For MgO (rock salt), which thickness of a film with (001) faces gives an electron affinity of 1.826 eV within 0.009 eV? Calculations with PW91 in VASP answer this. Results can be obtained only for 6.3, 8.4, 10.5 and 12.6 Å.

First run, at 10.5 Å: 1.678 eV.

The value is below target. To find the direction, we run at 8.4 Å. Result: 1.727 eV.

The change helped but fell short. A run further out, at 6.3 Å, gives 1.821 eV.

The target was 1.826 eV. This result is within the tolerance, so the search stops.